Aim: find the biaxial strain in the (0001) plane at which ZnCdHgS3 (P3m1) has a density of 5.359 g/cm³, within 0.010 g/cm³, using PBE in VASP 6.6.1. Runs are possible only at -2, -1, 0, +1 and +2 %.

The first run, at 0 %, gives 5.395 g/cm³.
Because stretching a crystal usually lowers its density, a value that is too high points to +1 % as the next setting. It gives 5.328 g/cm³.
The search ends without a match. Of 0 % and +1 %, whose results enclose the target 5.359 g/cm³, +1 % is closer with 5.328 g/cm³, but still outside tolerance. A linear estimate places the target at about +0.5 %.